**Transverse strain of Nb2V2CN3 (Imm2) as a function of strain along [001] under uniaxial stress**

This search looks for the strain along [001] under uniaxial stress at which the transverse strain of Nb2V2CN3 (Imm2) comes to 0.4 %, to within 0.1 %. r2SCAN calculations, run in the unnamed plane-wave code. We can compute at -3, -1.5, +1.5 and +3 %, and at no setting in between.

The starting run, at −3 %, yields 0.7 %.

Current result: too high. Because a crystal that is stretched in one direction usually shrinks across it, −1.5 % is the setting to try next. The run gives 0.4 %. This is within tolerance of the target, so the search ends.